### Finding a wanted substitution energy among point defects in crystals that contain zinc

Which of 8 point defects in crystals that contain zinc has a substitution energy of 0.956 eV, within 0.040 eV? You calculate the substitution energy for one candidate at a time with LDA in GPAW 26.7.0.

We start from known values. The next table gives the distance to the site's neighbours of each candidate from earlier work.

| candidate | crystal structure | defect | mean distance to neighbours (Å) |
|---|---|---|---|
| ZnCd3S4 | P-43m | In-doped, cell of 32 atoms | 2.5013 |
| ZnSnP2 | I-42d | Au-doped, cell of 32 atoms | 2.3872 |
| MgZn2S3 | P3m1 | Sn-doped, +1% biaxial strain in the (0001) plane, cell of 24 atoms | 2.6968 |
| Zn2Cd3TeS4 | R3m | Mn-doped, cell of 30 atoms | 2.4981 |
| ZnCdSeS | P3m1 | In-doped, cell of 36 atoms | 2.5558 |
| Zn4SeS3 | P3m1 | Cl-doped, cell of 32 atoms | 2.5054 |
| ZnS | R3m | Cl-doped, cell of 24 atoms | 2.4774 |
| MgZn2O3 | Cmc2_1 | La-doped, cell of 36 atoms | 2.2544 |

We pick candidates with a simple rule that holds for point defects in crystals that contain zinc: a larger distance to the site's neighbours usually comes with a higher substitution energy.

For Sn-doped MgZn2S3, the first candidate, you obtain 2.035 eV. The result lies above the target. You move to a smaller distance to the site's neighbours and pick Cl-doped ZnS (2.4774 Å), which yields 1.825 eV. To bring the value down, you take La-doped MgZn2O3, with a smaller distance to the site's neighbours (2.2544 Å), and obtain 0.127 eV. Joining the last two results by a straight line, you expect the target at a distance to the site's neighbours of about 2.3633 Å. You pick Au-doped ZnSnP2, at 2.3872 Å, and get 0.984 eV. The value is close enough to 0.956 eV, so this crystal is the answer.